There are 11 crystals that contain tungsten to choose from. We look for one with a band gap of 1.76 eV, within 0.07 eV, calculating one candidate at a time with r2SCAN+rVV10 in the unnamed plane-wave code.

The formation energy of each candidate has been calculated before. The table that follows reports these results.

```
candidate	structure	formation energy (eV/atom)
IrW	P4/mmm	-0.2900
W2S3O3	C2/m	-1.2280
WMo3S8	P-6m2	-1.0506
NbWSe3S	Pmm2	-0.8819
V2RuWO10	Pmn2_1	-1.9481
Na2WO4	spinel	-2.3560
WMoO6	P2_1/m	-2.1633
CoNiPdWSi8	R3m	-0.1860
WMoTe4	Cm	-0.1916
WMoTeS3	P2_1/m	-0.7978
WO2	R3m	-2.0943
```

Among crystals that contain tungsten, a higher formation energy has in earlier results mostly gone together with a smaller band gap. The search draws on this tendency.

A first calculation for WO2 gives a band gap of 1.15 eV. The value lies below the target. A lower formation energy is called for, and Na2WO4, at -2.3560 eV/atom, gives 5.71 eV. A linear estimate gives a formation energy of about -2.1293 eV/atom for the target. Of the candidates left, WMoO6 lies closest, at -2.1633 eV/atom. It gives 1.80 eV. This meets the target of 1.76 eV within the tolerance. The crystal sought has been found after three runs.